The task is to identify, among 12 crystals of space group C2/m, a crystal whose minimum direct gap equals 2.587 eV within 0.200 eV. Calculations are performed with PBE in GPAW for one candidate at a time. Values of the volume per atom from earlier calculations are available for all candidates and are listed below.

| candidate | volume per atom (Å³) |
|---|---|
| Cd2SeS | 22.28 |
| TaAlO4 | 12.14 |
| NaAuO2 | 14.30 |
| Mg2Ti3O8 | 11.14 |
| Pb6Se5S | 29.43 |
| Sr2TiSnO6 | 12.94 |
| MgMoPb2O6 | 12.94 |
| Na3HF2 | 13.26 |
| BiSbTe2S | 33.70 |
| InAu7O4 | 19.54 |
| CsRbLu2Se4 | 31.01 |
| V2Cd2O7 | 14.61 |

In earlier results for crystals of space group C2/m, those with a larger volume per atom have mostly shown a smaller minimum direct gap, and the selection of candidates relies on this.

We begin with TaAlO4, and the calculation gives 4.374 eV. Since the result lies above the target, we turn to a crystal with a larger volume per atom, namely Cd2SeS at 22.28 Å³. It gives 0.456 eV. The straight line through the last two results hits the target near 16.76 Å³ in volume per atom. Of the crystals left, V2Cd2O7 is nearest, with 14.61 Å³. It comes out at 2.597 eV. Since the value falls inside the tolerance, the search ends here with this crystal as the one sought.